Which of 14 crystals of three elements comes to a mean nearest-neighbour distance of 1.5808 Å, within 0.0400 Å, was determined through successive MACE-MPA-0 calculations in MACE, one candidate per run. For all candidates, the mean atomic mass is known beforehand, as shown below.

| candidate | structure | mean atomic mass (u) |
|---|---|---|
| In3BN4 | P3m1 | 51.4 |
| Co2RuSi6 | P-3m1 | 43.0 |
| Zn2BeS3 | P3m1 | 39.3 |
| GaPO4 | P3_121 | 27.4 |
| LiSnH3 | P4mm | 25.7 |
| TiTa5Ru6 | P2/m | 129.9 |
| LuYO3 | P6_3/mmc | 62.4 |
| TiCu2Au | P4/mmm | 93.0 |
| MgSO4 | Pnma | 20.1 |
| SiGeSn2 | Pmm2 | 84.5 |
| AlCu2Au | Pmmm | 87.8 |
| Zr2Si3C5 | R3m | 32.7 |
| CdGeN2 | R3m | 53.3 |
| CeRu2Si2 | I4/mmm | 79.7 |

For crystals of three elements, earlier calculations indicate that the mean nearest-neighbour distance is mostly larger where the mean atomic mass is higher. The search made use of this.

The initial candidate, Co2RuSi6, has a calculated mean nearest-neighbour distance of 2.3265 Å.

This is too high, so a crystal with a lower mean atomic mass is taken next: MgSO4, with a mean atomic mass of 20.1 u. It gives 1.5682 Å.

MgSO4, at 1.5682 Å, fulfils the requirement, completing the search after two runs.